Locating the shear strain between [110] and [001] at which PtSnS (P2_13) attains a given mean nearest-neighbour distance

The aim of this series is to determine at which shear strain between [110] and [001] the mean nearest-neighbour distance of PtSnS (P2_13) reaches 2.491 Å, within 0.001 Å. Calculations with PBEsol in VASP are used to answer this. The runs are restricted to 0, +1.12, +2.25 and +3.38 %, and no other settings are available.

The initial run was made at 0 % and produced 2.494 Å. The first run used the setting at one end of the range, and its value came out too high. That leaves only the settings on one side, so +1.12 % is tried next. It gives 2.491 Å. The tolerance is met, and the search is accordingly closed.